### Selecting among crystals that contain zirconium by their elastic constants C11

I ask which of 11 crystals that contain zirconium has an elastic constant C11 of 383.36 GPa, within 10.00 GPa, and calculate the elastic constant C11 one candidate at a time with PET-OMAD-S in UPET. For each candidate, earlier calculations provide the formation energy, which I list below.

```
candidate          formation energy (eV/atom)
ZrSi4GeN8 (R3m)                       -0.8900
ZrTi2Ta2Si5 (R3m)                     -0.4057
ZrHfN2 (R-3m)                         -1.9679
Zr2NbCN2 (I4mm)                       -1.4169
ZrAgTeSe (R3m)                        -0.6120
ZrTaV2Ge2 (P4mm)                      -0.5860
ZrSi4C5 (R3m)                         -0.1071
Zr3Nb2N5 (R-3m)                       -1.6498
ZrZnAgC2 (I-4m2)                       0.5191
ZrHfN2 (P4/mmm)                       -1.9550
Zr2HfTiN4 (P-6m2)                     -1.8786
```

I guide the selection by a trend seen in earlier results for crystals that contain zirconium: a higher formation energy mostly comes with a lower elastic constant C11. I begin with ZrHfN2 (R-3m) and find an elastic constant C11 of 431.69 GPa. Since the value is too high, the next candidate should have a higher formation energy. I take Zr3Nb2N5 (-1.6498 eV/atom), which yields 408.70 GPa. Following a straight line through the last two results, the target should lie near a formation energy of -1.2992 eV/atom. The closest remaining candidate, Zr2NbCN2 at -1.4169 eV/atom, gives 429.12 GPa. With Zr2NbCN2, the value moved away from the target. Evidently the formation energy is not the only factor at play. With the result above the target, I move to ZrSi4GeN8, whose formation energy of -0.8900 eV/atom is higher. The calculation gives 526.33 GPa. Contrary to the rule of thumb, ZrSi4GeN8 lies further from the target, which shows that the formation energy alone does not decide the outcome. Since the value is too high, the next candidate should have a higher formation energy. I take ZrSi4C5 (-0.1071 eV/atom), which yields 376.75 GPa. This crystal is the one sought, as its value is close enough to 383.36 GPa to meet the tolerance.